The question is at which biaxial strain in the (001) plane the volume per atom of AlGa3SbAs2P (Pm) reaches 23.464 Å³, within 0.050 Å³. It is answered by calculations with PET-MAD-S 1.6+D3(BJ) in UPET. At settings other than -1.5, -0.75, 0, +0.75 and +1.5 %, no runs could be done.

A first run is made at 0 %. It gives 23.181 Å³. It is known that stretching a crystal usually gives it more volume. With the current value too low, the search therefore moves to +0.75 %, where the result is 23.437 Å³. The result therefore agrees with the target of 23.464 Å³ within the tolerance, and no further run is needed.